**Searching crystals of three elements for a target maximum zone-centre phonon frequency without LO shift**

Among 10 crystals of three elements, we seek one whose maximum zone-centre phonon frequency without LO shift is 213.40 cm⁻¹, within 20.00 cm⁻¹. Calculations with PET-OMat-S in UPET check the candidates one at a time. Past calculations have worked out the bulk modulus for each of these crystals. The table below collects them.

| candidate | structure | bulk modulus (GPa) |
|---|---|---|
| NbAl2Ru | I-4m2 | 173.76 |
| TiWO5 | Pmn2_1 | 158.15 |
| W3Mo5N8 | Pmm2 | 367.13 |
| CrCdSe2 | R3m | 48.11 |
| ZnCd3Te4 | P3m1 | 35.79 |
| FeCo3Se8 | R-3 | 109.60 |
| Nb3CrN4 | Imm2 | 289.20 |
| Al8As5P3 | Pm | 72.34 |
| LuW6Sn6 | P6/mmm | 152.12 |
| InAu2Sb3 | Imm2 | 55.32 |

The choice follows a trend seen in earlier results for crystals of three elements. In these crystals, the maximum zone-centre phonon frequency without LO shift mostly rises with the bulk modulus. A higher bulk modulus usually means a higher maximum zone-centre phonon frequency without LO shift.

For ZnCd3Te4, the first candidate, the maximum zone-centre phonon frequency without LO shift is 169.46 cm⁻¹. To bring the value up, we need a higher bulk modulus. CrCdSe2 has 48.11 GPa and gives 214.12 cm⁻¹. This is the crystal the search was looking for.